## Shear strain between [100] and [001] required for a target band gap in MgZn2Te3 (P-4m2)

Which shear strain between [100] and [001] brings the band gap of MgZn2Te3 (P-4m2) to 1.525 eV, within 0.010 eV? PBE calculations in GPAW 26.7.0 are made at several settings to find out. All calculations use crystal structures relaxed previously with PBEsol. Runs are available only at 0, +2.25, +4.5 and +6.75 %.

The run at 0 % comes first and gives 1.583 eV. With the extreme setting, the first result was too high. The search therefore continued on the one remaining side with +2.25 %, which gave 1.528 eV. This lies within the tolerance of the target, so the search ends.